I looked for the strain along [0001] under uniaxial stress at which VMnC2 (P-6m2) has a density of states near the Fermi level of 0.403 states/eV per atom, allowing 0.006 states/eV per atom either way, and used PBEsol in ABINIT for every run. Runs can be done at -3, -2, -1 and 0 % and at no other setting.

The first run, at 0 %, gave 0.329 states/eV per atom.

My first run used a setting at one end of the available range, and its value was already too low. That left only the settings on one side, so I ran −2 % next, which gave 0.406 states/eV per atom.

Since this lies within the tolerance, no further runs were needed. The search took two runs in total.